**Tuning the mean nearest-neighbour distance of Cu3AsS4 (P-43m): a search over share of S replaced by Se**

Runs with r2SCAN+D4 in the unnamed code are used to determine the share of S replaced by Se at which Cu3AsS4 (P-43m) has a mean nearest-neighbour distance of 2.3088 Å, within 0.0050 Å. Runs can be carried out at 0, 25, 50, 75 and 100 %, and nowhere in between.

Starting at 50 %, the result is 2.2923 Å.

This is too low, and a single run does not show which way to move, so a second run is made at 0 %. It gives 2.2630 Å.

The last two runs, joined by a straight line, reach the target at approximately 78 %. The next run is therefore at 75 %, which gives 2.3060 Å.

As this is within the tolerance around the target, the search ends.